Which of 13 crystals of space group C2/m that contain selenium has a transverse speed of sound of 1.624 km/s, within 0.070 km/s, is determined with PBEsol in the unnamed plane-wave code, the transverse speed of sound being calculated for one candidate at a time.

Known values of the mean atomic mass are given for all candidates in the following table.

```
candidate,mean atomic mass (u)
Mg6Se5S,47.7
Mg6Te5Se,71.9
BaW2Se6,108.8
Ga2HgSe2,99.6
MgVSe2,58.3
LiAsSe2,60.0
Sc2Se3,65.4
Ca5SeS4,40.8
Pb5SeS4,124.3
Ba5SeS4,89.4
AlWSe4,87.8
CdSn5Se6,98.3
Zn6Se5S,68.3
```

For crystals of space group C2/m that contain selenium, a higher mean atomic mass has mostly been found together with a lower transverse speed of sound. The next candidate is chosen on this basis.

For MgVSe2, taken first, the transverse speed of sound is found to be 2.865 km/s. Since the target has been exceeded, Ga2HgSe2 is chosen for its higher mean atomic mass of 99.6 u, and it gives 1.323 km/s. The last two results, joined by a straight line, suggest a mean atomic mass of about 91.5 u. Among those left, Ba5SeS4 (89.4 u) is closest, and it gives 2.347 km/s. A mean atomic mass of about 96.6 u is estimated for the target by a straight line through the last two points. CdSn5Se6, with 98.3 u, comes nearest and yields 1.976 km/s. The search was stopped after four runs. A mean atomic mass between 98.3 u and 99.6 u is indicated for the wanted crystal, but none of the remaining candidates lies in that interval. The nearest value, 1.323 km/s, was found for Ga2HgSe2.